Finding a crystal with a target maximum zone-centre phonon frequency without LO shift among crystals that contain zirconium

Which of 10 crystals that contain zirconium has a maximum zone-centre phonon frequency without LO shift of 339 cm⁻¹, within 20 cm⁻¹? We calculate the maximum zone-centre phonon frequency without LO shift one candidate at a time with PBEsol in the unnamed plane-wave code.

Earlier calculations give the mean nearest-neighbour distance of each candidate:

```
candidate	mean nearest-neighbour distance (Å)
Zr2PC (P-3m1)	2.4194
Ba2ZrHfO6 (P4/mmm)	2.2540
Zr3N2O3 (Cmcm)	2.0973
Zr3Ti4N7 (C2/m)	2.1375
ZrHf2N4 (R3m)	2.1088
ZrRu (CsCl type)	2.7988
ZrV2C3 (I4/mmm)	2.0488
MgZr2N3Cl (P4/mmm)	2.2128
ZrTiN2 (P4/mmm)	2.1969
ZrSiGeN4 (Cm)	1.8594
```

Earlier results for crystals that contain zirconium show that those with a larger mean nearest-neighbour distance mostly have a lower maximum zone-centre phonon frequency without LO shift. This guides the choice of candidates.

1. First, ZrHf2N4: the result is 795 cm⁻¹.
2. The result exceeds the target. We move to a larger mean nearest-neighbour distance and take ZrRu (2.7988 Å), which yields 190 cm⁻¹.
3. Too low. The next choice is Zr2PC, whose mean nearest-neighbour distance of 2.4194 Å is smaller, and its result is 517 cm⁻¹.

Status: no match found. The rule guiding the search, together with the results so far, puts the required mean nearest-neighbour distance between 2.4194 Å and 2.7988 Å. None of the candidates not yet computed lies there. Closest result: ZrRu, with 190 cm⁻¹.